**Finding the isotropic strain that gives SnSe2 (CdI2 type) the wanted shortest interatomic distance**

This search looks for the isotropic strain that gives SnSe2 (CdI2 type) a shortest interatomic distance of 2.760 Å, within 0.005 Å. All runs use r2SCAN+rVV10 in the unnamed code. Only a fixed set of settings is available for runs, namely -5.42, -3.35, 0, +2.85 and +5.02 %.

Starting at 0 %, we get 2.713 Å. Given that stretching the lattice lengthens the bonds, and with the last value too low, the search moves on to +5.02 %. That run gives 2.774 Å. Drawing a straight line through the last two results puts the target near +3.9 %. We run the closest setting, +2.85 %, and get 2.748 Å. The search ends without a match. The target of 2.760 Å lies between the results for +2.85 % and +5.02 %, which are neighbouring settings, but neither result is within the tolerance. The closest is +2.85 % with 2.748 Å. A straight line between the two results would reach the target at about +3.9 %.